### Dependence of the volume per atom of WO3 (P4/nmm) on biaxial strain in the (001) plane

This experiment determines, with PBEsol in VASP, the biaxial strain in the (001) plane at which WO3 (P4/nmm) has a volume per atom within 0.02 Å³ of 14.21 Å³. Only the settings -1.5, -0.75, 0, +0.75 and +1.5 % are available for the calculations.

An initial run at 0 % returns 13.94 Å³.

The current result is too low. It is known that stretching a crystal usually gives it more volume, so the search moves to +0.75 %, where the value is 14.06 Å³.

The last two runs, joined by a straight line, place the target at about +1.69 %. At +1.5 %, the nearest setting available, the result is 14.20 Å³.

This is within the tolerance, and the search ends.